At which biaxial strain in the (0001) plane does the mean nearest-neighbour distance of Ga2TeSe (P3m1) reach 2.4861 Å, within 0.0008 Å? Calculations with LDA in VASP answer this. Keep in mind that the crystal can be computed at -0.8, 0, +0.8 and +1.6 % only.

At 0 %, the first calculation gives 2.4752 Å. The value so far is too low. Since stretching a crystal usually moves its atoms apart, the next setting to try is +1.6 %, which gives 2.4858 Å. This meets the target of 2.4861 Å within the tolerance, and the search ends.